# Selecting from films with (10-11) faces by surface energy

The task: find, among 11 films with (10-11) faces, a crystal whose surface energy equals 1.389 J/m² to within 0.060 J/m². SevenNet-0 calculations in SevenNet handle one candidate at a time. Earlier calculations give the mean nearest-neighbour distance of each candidate, as the following table lists.

| candidate | crystal structure | film | mean nearest-neighbour distance (Å) |
|---|---|---|---|
| AlCu4(10-11) | R-3m | 9.0 Å | 2.478 |
| Ta6Nb(10-11) | R-3 | 8.2 Å | 2.753 |
| Sc2O3(10-11) | P-3m1 | 10.3 Å | 2.002 |
| IrTe2(10-11) | CdI2 type | 8.6 Å | 2.632 |
| Al2O3(10-11) | R-3c | 4.0 Å | 1.741 |
| CaMg2Sb2(10-11) | P-3m1 | 14.2 Å | 2.907 |
| Al4Cd(10-11) | R-3m | 7.5 Å | 2.781 |
| LaCu2(10-11) | P6/mmm | 13.2 Å | 2.659 |
| VB2(10-11) | P6/mmm | 7.8 Å | 1.887 |
| TaN(10-11) | P-62m | 4.9 Å | 2.000 |
| ZrGe2O6(10-11) | P-31m | 12.4 Å | 1.891 |

Among films with (10-11) faces, a larger mean nearest-neighbour distance mostly goes with a lower surface energy, according to earlier results. This guides our choice of candidates. First we compute CaMg2Sb2(10-11) and find a surface energy of 0.540 J/m². The result falls short of the target. Next comes IrTe2(10-11), whose mean nearest-neighbour distance is smaller at 2.632 Å, and it yields 0.348 J/m². The result for IrTe2(10-11) moves away from the target, against the rule of thumb, so the mean nearest-neighbour distance is not all that counts. The search continues. Since the value is too low, we choose TaN(10-11), with a smaller mean nearest-neighbour distance of 2.000 Å, and obtain 1.411 J/m². The result satisfies the target 1.389 J/m², so the search ends here. It takes three runs.